Volume per atom of FeCo9 (Amm2) as a function of strain along [010] under uniaxial stress

Target: a volume per atom of 11.139 Å³ ± 0.007 Å³ for FeCo9 (Amm2). Parameter varied: strain along [010] under uniaxial stress. Method: EAM, LAMMPS. Only the settings -3, -2, -1 and 0 % are available for the calculations.

Run 1, at 0 %, gives 11.151 Å³. At this stage the result is too high, and stretching a crystal usually gives it more volume. Setting −2 % is therefore run next. It gives 11.076 Å³. Bracket: −2 % to 0 %. Next run at −1 %, within the bracket: 11.117 Å³. The search ends without a match. Settings −1 % and 0 % are adjacent, and their results bracket the target of 11.139 Å³, yet both fall outside the tolerance. The closest is 0 %, giving 11.151 Å³. Linear interpolation between them places the target at about −0.4 %.